The task is to find the strain along [010] under uniaxial stress that gives Hf3SiO8 (Immm) a mean nearest-neighbour distance of 1.928 Å within 0.001 Å. Each run is a SevenNet-0 calculation in SevenNet 0.13.0. Only -1.6, -0.8, 0, +0.8 and +1.6 % are available as settings for the runs.

At −0.8 %, the first calculation gives 1.926 Å. So far the value is too low. The next setting follows from the fact that stretching a crystal usually moves its atoms apart, which points to +0.8 %. Its result is 1.931 Å. From the last two runs, a linear estimate lands at about −0.16 %. At 0 %, the closest setting available, the result is 1.928 Å. The value is acceptably close to 1.928 Å, so no further runs are needed.